**Finding the biaxial strain in the (001) plane that gives NbAs (I4_1md) a target maximum zone-centre phonon frequency without LO shift**

We look for the biaxial strain in the (001) plane that brings the maximum zone-centre phonon frequency without LO shift of NbAs (I4_1md) to 280 cm⁻¹, with a tolerance of 2 cm⁻¹. Each run uses PBEsol in VASP 6.6.1. For this task, you pick your runs from -2.4, -1.2, 0, +1.2 and +2.4 % and from nothing else.

At 0 %, the first calculation yields 272 cm⁻¹. Too low, and with only one point you cannot tell the direction. The next run, at +1.2 %, gives 264 cm⁻¹.

Drawing a straight line through the last two results puts the target near −1.2 %. The run at −1.2 %, the nearest setting, gives 280 cm⁻¹. This lies within the tolerance, so the search stops.

The table below lists every run described above, in the order in which they were made.

| strain (%) | max. phonon at Γ, no LO shift (cm⁻¹) |
|---|---|
| 0 | 272 |
| 1.2 | 264 |
| −1.2 | 280 |